Using r2SCAN in the unnamed code, we searched for the strain along [001] under uniaxial stress at which the uniaxial stress of Ta3Si (P4_2/n) equalled 3.59 GPa within 0.40 GPa. The available settings were -1.6, -0.8, +0.8 and +1.6 %, and no calculations were made between or beyond them.

We began at -1.6 % and obtained -4.26 GPa.

At this stage the value was too low. It is known that more stretching needs more tensile stress. The search therefore continued with -0.8 %, and the result was -2.10 GPa.

The linear estimate from the last two runs was about +1.31 %. The closest setting available was +1.6 %, and it gave 3.79 GPa.

This was within the tolerance of the target, and the search ended after three runs.